I looked among 12 crystals that contain oxygen for a maximum zone-centre phonon frequency without LO shift of 643.75 cm⁻¹, within 9.00 cm⁻¹. The maximum zone-centre phonon frequency without LO shift was calculated for one candidate after another, with PBEsol in VASP.

The table below lists the bulk modulus of each candidate, taken from earlier calculations.

```
candidate           bulk modulus (GPa)
BaHf2PbO6 (Pmm2)                 160.6
TeSeO6 (R-3)                     112.7
BaPbO3 (Imma)                    113.5
SrPtTeO6 (P312)                  105.1
Sr2HfGeO6 (Fm-3m)                183.2
Li3BiO4 (I-42m)                   59.7
ScTaO4 (P2/c)                    183.7
La2CdSnO6 (P2_1/c)               140.5
RuO2 (rutile)                    285.2
Sr2ZrHfO6 (P4/m)                 160.2
Lu4O (Pm-3m)                      73.6
TiSnO3 (P4mm)                     76.9
```

I relied on a trend seen in earlier results for crystals that contain oxygen: where the bulk modulus is higher, the maximum zone-centre phonon frequency without LO shift is mostly higher as well.

For the first candidate, BaPbO3, the maximum zone-centre phonon frequency without LO shift is 592.34 cm⁻¹. Too low, so I looked for a higher bulk modulus and took La2CdSnO6 (140.5 GPa). The result is 599.46 cm⁻¹. The result lies below the target, so the next candidate was Sr2ZrHfO6, with a higher bulk modulus of 160.2 GPa. Its result is 779.68 cm⁻¹. Outcome of the search: no crystal found. Judging from the results and the rule I followed, the bulk modulus of the wanted crystal should lie between 140.5 GPa and 160.2 GPa, yet no remaining candidate has a value there. Closest result: La2CdSnO6, 599.46 cm⁻¹.